# Finding the biaxial strain in the (0001) plane that gives SiGe (R-3m) a chosen mean nearest-neighbour distance

We want the mean nearest-neighbour distance of SiGe (R-3m) to come to 2.399 Å, within 0.002 Å, and ask which biaxial strain in the (0001) plane achieves this. The answer comes from PBE calculations in GPAW. We can carry out runs at -2, -1, 0, +1 and +2 % and at no other settings.

The search opens with a run at 0 %, which gives 2.420 Å. So far the value is too high. Physics gives a clear hint here: stretching a crystal usually moves its atoms apart. Following that hint, we move to −1 % and obtain 2.410 Å. Drawing a straight line through the last two results, we expect the target at roughly −2.1 %. We run at −2 %, the closest available setting, and obtain 2.398 Å. The run at −2 %, with 2.398 Å, meets the target, and we stop after three runs.